The aim is to find the biaxial strain in the (100) plane at which RbLaSn2O6 (P4/mmm) has a minimum direct gap of 1.792 eV (within 0.030 eV), using PBEsol calculations carried out with GPAW 26.7.0. At -0.75, 0, +0.75 and +1.5 %, and at no other setting, runs could be performed.

The search begins at -0.75 %, where the result is 1.981 eV.

At the outermost setting the value already exceeded the target, which leaves settings on one side only. Of these, +0.75 % is run next, with a result of 1.717 eV.

Next, 0 % is chosen as the available setting nearest to +0.32 %, where a straight line through the last two results meets the target. It gives 1.849 eV.

Although 1.792 eV falls between the results for the neighbouring settings 0 % and +0.75 %, neither comes within the tolerance. Of the two, 0 % is closer, giving 1.849 eV. Interpolating linearly between them places the target at about +0.32 %.